The question is which of 10 crystals that contain antimony has an estimated Vickers hardness within 0.08 GPa of 2.58 GPa. Calculations with SevenNet-0 in SevenNet are made for one candidate after another. The formation energy of each candidate is known from earlier calculations. The following table lists these values.

```
candidate          formation energy (eV/atom)
AlIn5Sb6 (Cm)                         -0.1243
Ga2InSb3 (Imm2)                       -0.1276
GaIn4Sb3As2 (Cm)                      -0.1598
In4SbP3 (Amm2)                        -0.1502
Ga3InSb2As2 (Pm)                      -0.1878
Ga5SbAs2P2 (R3m)                      -0.3097
Al2Ga2SbP3 (Pm)                       -0.4107
Al6Sb5As (P3m1)                       -0.2232
Al3InSbAs3 (Ima2)                     -0.3473
Al7Sb2P5 (R3m)                        -0.4601
```

Among crystals that contain antimony, a higher formation energy mostly goes with a lower estimated Vickers hardness, as earlier results show. The search uses this to choose the next candidate.

The search starts with AlIn5Sb6, which gives 1.92 GPa. A result that is too low calls for a lower formation energy. The candidate Al6Sb5As has -0.2232 eV/atom. It yields 2.88 GPa. Line through the last two results: formation energy ≈ -0.1923 eV/atom. Nearest candidate left is Ga3InSb2As2 at -0.1878 eV/atom. It gives 2.57 GPa. The result meets the target of 2.58 GPa within the tolerance. This crystal is the one sought, and the search ends after three runs.